**A crystal of the required band gap among crystals that contain indium**

We searched among 11 crystals that contain indium for one with a band gap of 0.501 eV, within 0.070 eV, calculating the band gap of one candidate at a time with PBEsol in Quantum ESPRESSO. Earlier calculations had given the mean nearest-neighbour distance for every candidate. These values are collected in the following table.

| candidate | structure | mean nearest-neighbour distance (Å) |
|---|---|---|
| Sc2AlInN4 | P3m1 | 2.0198 |
| InNi2Ag | Heusler | 2.6277 |
| ScAlInAs3 | Imm2 | 2.5489 |
| ZrInAu | half-Heusler | 2.7809 |
| Sr2Zn4InTl | R-3m | 3.0283 |
| YInAg2 | Heusler | 2.9777 |
| La2GaInO6 | R-3 | 2.0759 |
| Al2InCu3O6 | C2/m | 1.8828 |
| In3BAs2P2 | Pmm2 | 2.3123 |
| LaYIn2O6 | P3m1 | 2.2603 |
| ScInO2 | P6_3/mmc | 2.1384 |

Earlier data on crystals that contain indium showed a larger mean nearest-neighbour distance mostly paired with a smaller band gap. The next candidate was chosen with this in mind. We began with YInAg2 and obtained 0.000 eV. The value lay below the target, so the search moved to a smaller mean nearest-neighbour distance. For ZrInAu, with 2.7809 Å, the calculation gave 0.472 eV. With the value inside the tolerance around the target of 0.501 eV, this crystal was the answer, found after two runs.